Films with (11-20) faces: looking for a chosen ionisation energy

Among 15 films with (11-20) faces, we want one whose ionisation energy comes to 6.073 eV, within 0.040 eV. Calculations run one candidate at a time with PBEsol in VASP 6.6.1. The crystal structures used here had been relaxed beforehand with PBE. The table below lists the band gap for each candidate, taken from earlier calculations.

| candidate | crystal structure | film | band gap (eV) |
|---|---|---|---|
| AlGaSbAs(11-20) | P3m1 | 4.2 Å | 1.6 |
| CdZnS2(11-20) | R3m | 8.0 Å | 1.9 |
| CuAgBr2(11-20) | R3m | 8.4 Å | 1.0 |
| GaInSbAs(11-20) | P3m1 | 6.6 Å | 0.7 |
| Ga2PN(11-20) | P3m1 | 7.1 Å | 1.0 |
| Cd2TeSe(11-20) | P3m1 | 9.1 Å | 1.4 |
| ZnTe(11-20) | wurtzite | 4.4 Å | 2.7 |
| Cd5Te2Se2S(11-20) | R3m | 8.9 Å | 1.3 |
| Al2InN3(11-20) | – | 10 Å, In at the surface | 1.1 |
| AlInSbAs(11-20) | R3m | 6.5 Å | 0.2 |
| Li2NbBiO6(11-20) | R-3 | 7.9 Å | 0.9 |
| ZnCdTeSe(11-20) | R3m | 8.8 Å | 1.4 |
| AlInAsP(11-20) | R3m | 4.1 Å | 1.9 |
| YAlN2(11-20) | R3m | 3.4 Å | 1.3 |
| LiGaSe2(11-20) | R3m | 16.2 Å | 0.6 |

Among films with (11-20) faces, a larger band gap has mostly gone with a higher ionisation energy in earlier results. We use that to guide the choice. To start, we calculate Ga2PN(11-20) and get 5.379 eV. Too low a value calls for a larger band gap. The candidate AlGaSbAs(11-20), with 1.6 eV, is calculated next and gives 5.386 eV. Below the target. CdZnS2(11-20) has a larger band gap, 1.9 eV, and gives 6.067 eV. We have our answer: CdZnS2(11-20), with 6.067 eV. That took three runs.